Goal for LiTaO3 (R-3c): find the pressure that gives a density of 7.566 g/cm³, to within 0.030 g/cm³. Runs are done in UPET 0.3.1 at the PET-MAD-S 1.6 level. Runs can be done only at 0, 4, 8, 12 and 16 GPa.

Beginning with 0 GPa, the value comes out at 7.404 g/cm³.

Current value too low. As pressure raises the density, 4 GPa is the setting to try now. It gives 7.583 g/cm³.

That is within the tolerance of the target, so the search stops here.